Among 11 crystals of space group P4/mmm, we look for one whose formation energy equals -2.707 eV/atom to within 0.100 eV/atom. The formation energy is calculated with SevenNet-l3i5 in SevenNet, one candidate after another.

To steer the search we use the mean atomic mass, which is already known for every candidate, as shown in the table below.

```
candidate  mean atomic mass (u)
BaSrTi2O6                 41.67
BaSc4Si3                  50.18
HfMo3N4                   65.30
NaLaSi2O6                 31.41
Co2NiSn                   73.82
Co5Pd                     66.85
NaLaTi2O6                 35.36
TiAl5CoMo                 42.21
LaTaGe2O6                 56.11
Ga2Cu                     67.66
MnNi6Pt                   75.27
```

Our choice is guided by earlier results for crystals of space group P4/mmm, in which a higher mean atomic mass mostly went along with a higher formation energy. The search opens with MnNi6Pt, whose calculated formation energy is -0.069 eV/atom. This is too high, so a crystal with a lower mean atomic mass is chosen next: TiAl5CoMo, with a mean atomic mass of 42.21 u. It gives -0.306 eV/atom. As the last result is too high, we pick NaLaSi2O6, whose mean atomic mass of 31.41 u is lower, and find -2.650 eV/atom. This crystal thus meets the target of -2.707 eV/atom within the tolerance, and the search is complete after three runs.